We seek the biaxial strain in the (10-10) plane at which RbGeI3 (R3m) has a strain normal to the plane of −1.8 %, within 0.3 %. The answer comes from vdW-DF-cx calculations in SIESTA 5.4.2. We can compute results at -3, -1.5, +1.5 and +3 %, and at no other setting.

The search begins at +1.5 %, with a result of −1.0 %. A value that is too high calls for a change of setting. Since a crystal that is stretched in a plane usually gets thinner across it, the change went toward +3 %. This gave −1.9 %. This meets the target of −1.8 % within the tolerance. The search ends after two runs. Between the runs, the value should equal −1.8 % at about +2.83 %.